Crystals of space group F-43m: search for a prescribed maximum zone-centre phonon frequency without LO shift

Among 12 crystals of space group F-43m, which one has a maximum zone-centre phonon frequency without LO shift of 962.8 cm⁻¹, to within 20.0 cm⁻¹? Candidates are calculated one after the other with PBEsol in VASP. The mean atomic mass is already known for each candidate and is listed in the following table.

```
candidate,mean atomic mass (u)
Li2AlPt,59
LiGaAgPt,95
LiCdPtSn,108
Si4GePbN8,36
LiMgPdSb,65
KCaZrBiO6,48
AlAgPtRu,108
CaLiSn2,71
LuYMgAl,79
Li2GaPt,70
Li2InPt,81
Li2AuGe,71
```

Earlier results for crystals of space group F-43m show that those with a higher mean atomic mass mostly have a lower maximum zone-centre phonon frequency without LO shift. This relation is used to guide the choice of candidates.

KCaZrBiO6 is taken as the first candidate. The calculated maximum zone-centre phonon frequency without LO shift is 801.5 cm⁻¹.

Being below the target, this result points to a crystal with a lower mean atomic mass. Si4GePbN8, whose mean atomic mass is 36 u, gives 972.2 cm⁻¹.

The value agrees with the target of 962.8 cm⁻¹ within the tolerance, so this crystal is the one being looked for.